Using VASP with PBE+D3(BJ), a series of runs for Sr3Co2Cl2O5 (I4/mmm) was made to locate the strain along [110] under uniaxial stress that gives a uniaxial stress of 1.1 GPa to within 0.2 GPa. Runs are restricted to -1.5, -0.75, +0.75 and +1.5 %.

The search begins at −1.5 %, where the result is −2.6 GPa. The value obtained so far is too low. Since more stretching needs more tensile stress, the next run uses −0.75 %, which gives −1.3 GPa. Joining the last two runs by a straight line gives an estimate of about +0.63 %, and the closest setting that can be used, +0.75 %, gives 1.2 GPa. That is close enough to 1.1 GPa, and the search concludes after three runs.

In the table that follows, each run mentioned above appears in the order in which it was performed.

| strain (%) | uniaxial stress (GPa) |
|---|---|
| −1.5 | −2.6 |
| −0.75 | −1.3 |
| 0.75 | 1.2 |